Screening crystals that contain scandium for a given transverse speed of sound

Which of 11 crystals that contain scandium has a transverse speed of sound of 3.89 km/s, within 0.10 km/s? The transverse speed of sound is calculated with PET-OMat-S in UPET 0.3.1, one candidate at a time. We already know the mean atomic mass of every candidate. The values are listed here.

\begin{tabular}{lrr}
\hline
candidate & structure & mean atomic mass (u) \\
\hline
YSc6N7 & R-3m & 33 \\
Sc3SnN & Pm-3m & 54 \\
Y3Sc2GaN6 & P3m1 & 43 \\
ScCd & CsCl type & 79 \\
ScVB2 & P2\_1/m & 29 \\
Sc5FeN6 & P-3m1 & 30 \\
ScTaPb2O6 & C2/m & 74 \\
Sc3AlSi & Pm-3m & 38 \\
ScAlGaN3 & I4mm & 31 \\
Sc4GaInN6 & Pmmm & 37 \\
YScIn2N4 & I-4m2 & 52 \\
\hline
\end{tabular}

Earlier results for crystals that contain scandium show that those with a higher mean atomic mass mostly have a lower transverse speed of sound. This guides the choice of candidate. First comes YScIn2N4. Its result is 3.74 km/s. Too low. The next candidate should have a lower mean atomic mass. Y3Sc2GaN6, at 43 u, gives 3.83 km/s. This is the crystal that was looked for. The search took two runs.